Using rev-vdW-DF2 in VASP, we calculate the density of 14 crystals that contain aluminium in sequence until one reaches 3.229 g/cm³ within 0.100 g/cm³.

For all candidates, the mean atomic mass is available beforehand:

| candidate | mean atomic mass (u) |
|---|---|
| Al3B2AsN6 (P3m1) | 21.79 |
| TaAlPb2O6 (P4/mmm) | 71.83 |
| Al4B4SbN7 (Pmm2) | 23.19 |
| MgAl2H8 (P-3m1) | 7.85 |
| AlGa2B3N6 (R3) | 23.57 |
| Al4B4PN7 (Pmm2) | 17.51 |
| AlPSe4 (I222) | 62.31 |
| AlCuPBr (R3m) | 50.35 |
| AlGaSbAs (R3m) | 73.35 |
| AlBP2 (Amm2) | 24.93 |
| Al3B3SbN5 (Amm2) | 25.43 |
| Al2SbBr (P-6m2) | 63.91 |
| Al4Se3S (Cm) | 47.11 |
| AlGaSbN (R3m) | 58.12 |

Among crystals that contain aluminium, previous calculations indicate that those with a higher mean atomic mass tend to have a higher density. The search uses this trend.

For Al2SbBr, the first candidate, the density comes out as 3.614 g/cm³. The value is too high. Next comes AlGaSbN, with a lower mean atomic mass of 58.12 u, giving 5.198 g/cm³. AlGaSbN departs from the rule of thumb, as its result lies further from the target. Factors beyond mean atomic mass play a role. Since the value lies above the target, we choose AlBP2, a crystal with a lower mean atomic mass (24.93 u). It returns 2.163 g/cm³. To raise the result, the search moves to a higher mean atomic mass with Al4Se3S (47.11 u), which gives 3.228 g/cm³. This crystal meets the target of 3.229 g/cm³ within the tolerance, so the search stops here.